At what strain along [001] under uniaxial stress does the volume per atom of MnFe4Co3 (Pm) reach 10.88 Å³, to within 0.01 Å³? This is answered with a series of PBEsol calculations in VASP. The workflow supports runs at the following settings only: -1.5, -1, -0.5 and 0 %.

At 0 %, the initial run yields 10.97 Å³. Because stretching a crystal usually gives it more volume and the current value is too high, the workflow selects -0.5 % as the next setting. It returns 10.94 Å³. A linear estimate from the last two results puts the target at roughly -1.50 %, so the next run is at -1.5 %. It gives 10.88 Å³. The result is close enough to 10.88 Å³, and the search stops here after three runs.